Target: a minimum direct gap of 3.61 eV for AlP (zinc blende), with a tolerance of 0.03 eV. We vary the strain along [111] under uniaxial stress and calculate each case with r2SCAN in the unnamed code. Any run has to use one of 0, +1.2, +2.4 and +3.6 %. Settings in between are not available.

At 0 % the result is 3.91 eV. The first run used an end of the available range and gave a value above the target. Only settings on one side remain, so +1.2 % is run next. It gives 3.78 eV.

Drawing a line through the last two points puts the target near +2.8 %. We take +2.4 %, the closest option, and get 3.60 eV. That is within the tolerance, so the search stops here.